### Target lattice parameter a of KNbO3 (R3m) and the pressure that yields it

This section determines the pressure that gives KNbO3 (R3m) a lattice parameter a of 5.596 Å, within 0.003 Å, from r2SCAN+rVV10 calculations in VASP. The available settings are limited to 0, 2, 4 and 6 GPa.

A first run at 4 GPa gives a value of 5.615 Å.
We know that pressure usually shortens the lattice parameters. As the present value is too high, the search continues with 6 GPa and obtains 5.595 Å.
The search therefore ends after two runs, since the result falls within the tolerance.
Between the runs, exactly 5.596 Å corresponds to roughly 5.90 GPa.